## Selecting one of the crystals that contain oxygen by its density

The search looks among 10 crystals that contain oxygen for one with a density of 4.57 g/cm³, within 0.10 g/cm³. Each candidate is calculated in turn with PBEsol in GPAW.

The table below gives the known mean atomic mass of every candidate.

| candidate | mean atomic mass (u) |
|---|---|
| Mg2SeSO8 (Amm2) | 24 |
| SnCO4 (Cc) | 32 |
| VO2F (P4/mmm) | 25 |
| Ce2SO2 (P-3m1) | 69 |
| Ge3CO8 (Cmmm) | 30 |
| Hf2TiSnO8 (Immm) | 54 |
| KLaHfTiO6 (F-43m) | 50 |
| BaSrTi2O6 (P4mm) | 42 |
| AlInO3 (R3m) | 38 |
| NiCO3 (R-3c) | 24 |

Among crystals that contain oxygen, a higher mean atomic mass mostly goes with a higher density, according to earlier results. The search made use of this. The search starts with Hf2TiSnO8. The result is 7.56 g/cm³. This is too high. A crystal with a lower mean atomic mass is next. This is NiCO3, with a mean atomic mass of 24 u. It gives 4.51 g/cm³. The crystal meets the condition. The search took two runs.